**A crystal with a set Young's modulus among crystals with the hcp structure**

This search looks for a Young's modulus of 401 GPa, within 20 GPa, among 10 crystals with the hcp structure, calculating one candidate at a time with PBE in CP2K 2026.2. The volume per atom of every candidate is known from earlier calculations:

| candidate | volume per atom (Å³) |
|---|---|
| Sc | 24.7 |
| Tc | 14.6 |
| Au | 17.9 |
| Fe | 10.3 |
| Al | 16.6 |
| Y | 33.0 |
| Os | 14.2 |
| Hf | 22.6 |
| Ir | 14.5 |
| Re | 14.8 |

In earlier results for crystals with the hcp structure, those with a larger volume per atom mostly have a lower Young's modulus. The choice of candidate follows this trend. The search starts with Os, which gives 670 GPa. Too high, so the search moves to a larger volume per atom and takes Sc (24.7 Å³), which yields 77 GPa. A linear estimate gives a volume per atom of about 19.0 Å³ for the target. Among those left, Au with 17.9 Å³ is closest, and its value is 73 GPa. The result for Au moved away from the target, against the rule of thumb, so the volume per atom is not all that counts. The search goes on. Since the result lies below the target, Ir comes next, with a smaller volume per atom of 14.5 Å³. Its value is 400 GPa. That matches the target of 401 GPa, so this is the crystal sought. The search ends after four runs.